I looked for a crystal among 15 crystals that contain nitrogen whose effective hole mass is 0.61 mₑ, allowing 0.07 mₑ either way, using PBE in ABINIT on one candidate at a time. Below is the minimum direct gap of each candidate, taken from earlier calculations.

```
candidate   structure  minimum direct gap (eV)
YSc2AlN4           Cm                    1.357
YAl2In3N6          Cm                    1.004
Sc2AlIn2N5       Imm2                    1.516
InAlN2          P-4m2                    1.056
Y2Al5BN8         P3m1                    2.228
Al2GaN3          P3m1                    2.815
Al5GaIn2N8       P3m1                    0.913
Sc5Al3N8           Pm                    0.487
ScGaIn2N4        P3m1                    0.827
Sc5Al3N8         P3m1                    3.027
Sc2AlN3         P-3m1                    1.871
Zr3Si3N8           R3                    2.452
AlB2N3           Imm2                    3.309
ScAlGaInN4         Cm                    2.002
ScAl2GaN4          Cm                    3.165
```

For crystals that contain nitrogen, earlier results suggest that the effective hole mass is mostly larger when the minimum direct gap is larger. I pick the next candidate with this in mind. The first candidate is Al5GaIn2N8, and its effective hole mass comes out as 0.78 mₑ. Too high, so I move to a smaller minimum direct gap and pick ScGaIn2N4 (0.827 eV). The result is 0.65 mₑ. I stopped here, since this crystal fits the target of 0.61 mₑ.